The question is at which pressure the mean nearest-neighbour distance of MgTe (P4_2/mnm) reaches 2.755 Å, within 0.002 Å. We answer it with SCAN+rVV10 calculations in VASP. Keep in mind that the calculations are available at 0, 0.5, 1 and 1.5 GPa and at no other settings.

We start at 0 GPa. This gives 2.768 Å. The current value is too high, and pressure usually brings the atoms closer together. This points to 0.5 GPa as the next setting. The run gives 2.755 Å. That meets the target within the tolerance, which ends the search after two runs.